# Picking a crystal by its minimum direct gap: a look at crystals of space group Imm2

Among 8 crystals of space group Imm2, we calculate the minimum direct gap of one candidate at a time with r2SCAN+D3(BJ) in VASP 6.6.1, looking for one within 0.06 eV of 0.64 eV. The crystal structures were relaxed beforehand with PBE, a different method from the one used for these values.

Here is the known mean atomic mass for each candidate:

| candidate | mean atomic mass (u) |
|---|---|
| AlGa2Sb3 | 88.6 |
| AlGa3InN5 | 42.1 |
| AlGa3InSb5 | 96.0 |
| Cd4PbSe5 | 105.2 |
| AlGa3InAs5 | 72.6 |
| Si3Ge3N8 | 29.6 |
| AlGa3InP5 | 50.6 |
| Ga2InAs3 | 79.8 |

Among crystals of space group Imm2, a higher mean atomic mass has mostly gone together with a smaller minimum direct gap in earlier results. That helps decide which candidate to try.

AlGa3InP5 goes first, and its minimum direct gap comes out at 1.82 eV. That is too high, so the next pick has a higher mean atomic mass: AlGa2Sb3, at 88.6 u. It gives 0.61 eV. That settles it: this crystal is the one we were after.